Biaxial strain in the (0001) plane as a control on the density of states near the Fermi level of TaCr5N6 (P-6m2)

Calculations with PBE in VASP are used to determine the biaxial strain in the (0001) plane at which TaCr5N6 (P-6m2) has a density of states near the Fermi level of 0.639 states/eV per atom, to within 0.009 states/eV per atom. No settings other than -3, -1.5, 0, +1.5 and +3 % were considered in the runs.

The first run, at 0 %, gives 0.679 states/eV per atom.

The value lies above the target. Since one run alone cannot show the direction, we try -3 % next and obtain 0.597 states/eV per atom.

A straight line through the last two runs reaches the target at about -1.5 %. The nearest available setting is -1.5 %, which gives 0.636 states/eV per atom.

That result is close enough to the target, so no further runs are needed. In total the search took three runs.

All runs mentioned in this section appear in the table below, listed chronologically.

| strain (%) | DOS within 0.4 eV of the Fermi level (states/eV per atom) |
|---|---|
| 0 | 0.679 |
| -3 | 0.597 |
| -1.5 | 0.636 |